## Worked solution: a target ionisation energy among films that contain oxygen

Here I look among 10 films that contain oxygen for one with an ionisation energy of 6.003 eV within 0.060 eV, calculating each candidate in turn with LDA in Quantum ESPRESSO 7.5. The structures used here had already been relaxed with PBE.

Here is the band gap of each candidate as known from earlier calculations.

```json
[
  {"candidate": "Cu2O(111)", "crystal structure": "Pn-3m", "film": "10.0 Å", "band gap (eV)": 0.51},
  {"candidate": "TaAlO4(110)", "crystal structure": "C2/m", "film": "7.2 Å", "band gap (eV)": 3.92},
  {"candidate": "GeO2(0001)", "crystal structure": "P3_121", "film": "11.6 Å", "band gap (eV)": 3.15},
  {"candidate": "Ta2O5(010)", "crystal structure": "Pmmn", "film": "19.7 Å", "band gap (eV)": 0.99},
  {"candidate": "SiO2(110)", "crystal structure": "C222_1", "film": "13.2 Å", "band gap (eV)": 1.51},
  {"candidate": "ScAlO3(001)", "crystal structure": "C2/m", "film": "12.8 Å", "band gap (eV)": 3.75},
  {"candidate": "MgCd2O3(10-10)", "crystal structure": "P-3m1", "film": "5.6 Å", "band gap (eV)": 0.66},
  {"candidate": "ZnO(11-20)", "crystal structure": "wurtzite", "film": "6.6 Å", "band gap (eV)": 1.41},
  {"candidate": "Ga2O3(0001)", "crystal structure": "R-3c", "film": "4.5 Å", "band gap (eV)": 2.19},
  {"candidate": "PbSeO3(001)", "crystal structure": "P2_1/m", "film": "19.2 Å", "band gap (eV)": 2.96}
]
```

I choose using a trend from earlier results for films that contain oxygen: where the band gap is larger, the ionisation energy is mostly higher as well.

The first candidate is Ga2O3(0001). Its ionisation energy is 6.569 eV. The result is above the target. Next I try ZnO(11-20), whose band gap is smaller (1.41 eV), and obtain 6.544 eV. The value is too high, so the next candidate is MgCd2O3(10-10), with a smaller band gap of 0.66 eV. It yields 5.973 eV. This crystal is the answer, and I need no further candidates.